Calculations with PBEsol in Quantum ESPRESSO are used to find the strain along [1-100] under uniaxial stress at which the transverse strain of InBO3 (R-3c) comes to 0.733 %, within 0.070 %. Runs are possible at -2, -1, +1 and +2 % and at no other settings.

A first run was made at +1 %, giving -0.352 %. With the value so far being too low, the search is moved towards -2 %, because a crystal that is stretched in one direction usually shrinks across it. This run gives 0.760 %. The result lies within the tolerance of the target, and no further runs are made. In total, two runs were required. From interpolation between the runs, exactly 0.733 % is estimated to occur at about -1.93 %.